For TiTaNbN3 (P3m1), the aim is to find the pressure at which the volume per atom comes to 9.79 Å³ within 0.03 Å³. Calculations with PET-OMAD-S, carried out in UPET 0.3.1, settle the matter. The calculations, however, can be carried out only at the settings 0, 5, 10 and 20 GPa, and the answer must therefore be sought among these values.

The search opens with a run at 0 GPa, which gives 10.10 Å³. It is known that pressure lowers the volume per atom. With the current value too high, this fixes the side on which the search must continue, and the run with 10 GPa returned 9.79 Å³. This lies within the tolerance, and the search ends here.